Screening of crystals of space group Immm with respect to maximum zone-centre phonon frequency without LO shift

A crystal with a maximum zone-centre phonon frequency without LO shift of 392.9 cm⁻¹, within 20.0 cm⁻¹, was searched for among 14 crystals of space group Immm. To this end, the maximum zone-centre phonon frequency without LO shift was computed with UPET, using PET-OMat-S, for one candidate at a time.

For each candidate, the bulk modulus obtained in earlier calculations is summarized in the table below.

```json
[
  {"candidate": "AlCoCu2", "bulk modulus (GPa)": 150},
  {"candidate": "ZrHf4N5", "bulk modulus (GPa)": 251},
  {"candidate": "Hf3Ti4N7", "bulk modulus (GPa)": 253},
  {"candidate": "CoIr2Si6", "bulk modulus (GPa)": 162},
  {"candidate": "Hf2Ta3C5", "bulk modulus (GPa)": 277},
  {"candidate": "Mg3Te2Se", "bulk modulus (GPa)": 50},
  {"candidate": "Zr2Ti2VN5", "bulk modulus (GPa)": 242},
  {"candidate": "Ti3NbO8", "bulk modulus (GPa)": 208},
  {"candidate": "HfTi2CN2", "bulk modulus (GPa)": 247},
  {"candidate": "Hf3V2N5", "bulk modulus (GPa)": 239},
  {"candidate": "CoNi2Sn6", "bulk modulus (GPa)": 80},
  {"candidate": "Co2Ni3", "bulk modulus (GPa)": 186},
  {"candidate": "Co3Ir2", "bulk modulus (GPa)": 200},
  {"candidate": "TiNbSi2", "bulk modulus (GPa)": 152}
]
```

Earlier results for crystals of space group Immm show that those with a higher bulk modulus mostly have a higher maximum zone-centre phonon frequency without LO shift. This trend was used to guide the choice of candidates. For HfTi2CN2, the first candidate, the maximum zone-centre phonon frequency without LO shift was calculated as 671.5 cm⁻¹. This result is too high, so a crystal with a lower bulk modulus was chosen next: AlCoCu2, whose bulk modulus is 150 GPa. It gave 334.1 cm⁻¹. According to a linear estimate, the target corresponded to a bulk modulus of about 167 GPa. The next candidate was CoIr2Si6 (162 GPa), which gave 393.3 cm⁻¹. With this value, the crystal sought was found, and no further candidates were examined.